Goal of this workflow: a strain normal to the plane of 1.008 % (within 0.100 %) for HfTiO4 (Pc), reached by adjusting the biaxial strain in the (001) plane. Each run is a PET-OMat-S calculation in UPET. The settings available for a run are -1, -0.5, +0.5 and +1 %, and nothing in between.

We start at −0.5 % and get 0.486 %. Running −1 % next gives 0.999 %. This setting was chosen because the value was too low and a crystal that is stretched in a plane usually gets thinner across it. This meets the target within the tolerance. The search took two runs in total.